**Screening crystals of three elements by density**

There are 14 crystals of three elements to choose from. We want one whose density is 14.97 g/cm³, to within 0.30 g/cm³. The density is calculated for each candidate in turn, with UPET at the PET-OMAD-S level. The mean atomic mass is already known for every candidate. It is listed below.

| candidate | structure | mean atomic mass (u) |
|---|---|---|
| SrAgGe3 | I4mm | 82.7 |
| SiGeO4 | P2/c | 27.5 |
| LaAlP2 | P3m1 | 57.0 |
| Na2SiO3 | Cmc2_1 | 20.3 |
| AgPd2Sn | F-43m | 109.9 |
| CaMgTe2 | P3m1 | 79.9 |
| Pb8TeSe7 | C2/m | 146.1 |
| Ga3AlAs4 | R3m | 67.0 |
| ZrZnCu2 | Heusler | 70.9 |
| LaLuB12 | Fm-3m | 31.7 |
| HfMoS4 | Cmmm | 67.1 |
| SrPbTe2 | P4/mmm | 137.5 |
| YGaRh3 | cubic perovskite | 93.5 |
| Hf3W3Sb2 | R32 | 166.3 |

We pick candidates using earlier results for crystals of three elements. In that group, mean atomic masses and densities mostly rise together.

For Na2SiO3, the first candidate, we get 2.61 g/cm³. Since the value is too low, we look for a higher mean atomic mass. Hf3W3Sb2 has 166.3 u. It gives 15.10 g/cm³. This is the crystal the search was after. It took two runs to find it.